## Finding a crystal with a set density of states near the Fermi level among films with (11-20) faces that contain lead

Out of 8 films with (11-20) faces that contain lead, we want the one with a density of states near the Fermi level of 0.50 states/eV per atom within 0.01 states/eV per atom. The density of states near the Fermi level comes from PBEsol calculations in VASP 6.6.1, done candidate by candidate.

Before starting, it helps to have the mean nearest-neighbour distance of each candidate at hand. These values come from earlier calculations:

<table>
<tr><th>candidate</th><th>crystal structure</th><th>film</th><th>mean nearest-neighbour distance (Å)</th></tr>
<tr><td>Sr5Si5Ge3Pb2(11-20)</td><td>–</td><td>11 Å, Pb at the surface</td><td>2.719</td></tr>
<tr><td>Mg3Pb2Bi5(11-20)</td><td>–</td><td>9 Å, Pb at the surface</td><td>3.138</td></tr>
<tr><td>SiGePbC(11-20)</td><td>P3m1</td><td>5.7 Å</td><td>2.070</td></tr>
<tr><td>GeSn2Pb(11-20)</td><td>P3m1</td><td>6.7 Å</td><td>2.752</td></tr>
<tr><td>GePb2C(11-20)</td><td>R3m</td><td>6.1 Å</td><td>2.185</td></tr>
<tr><td>SiGe2Pb(11-20)</td><td>P3m1</td><td>6.3 Å</td><td>2.498</td></tr>
<tr><td>ZnPbPN(11-20)</td><td>P3m1</td><td>7.5 Å</td><td>2.108</td></tr>
<tr><td>CdPb(11-20)</td><td>R-3m</td><td>11.8 Å</td><td>3.133</td></tr>
</table>

Among films with (11-20) faces that contain lead, a larger mean nearest-neighbour distance mostly goes with a higher density of states near the Fermi level, according to earlier results. This tells us where to look first. The first candidate is Sr5Si5Ge3Pb2(11-20). Its density of states near the Fermi level comes out as 0.43 states/eV per atom. That is too low, so next we take a crystal with a larger mean nearest-neighbour distance: CdPb(11-20), whose mean nearest-neighbour distance is 3.133 Å. It gives 0.50 states/eV per atom. With 0.50 states/eV per atom, CdPb(11-20) meets the target of 0.50 states/eV per atom, so we stop here after two runs.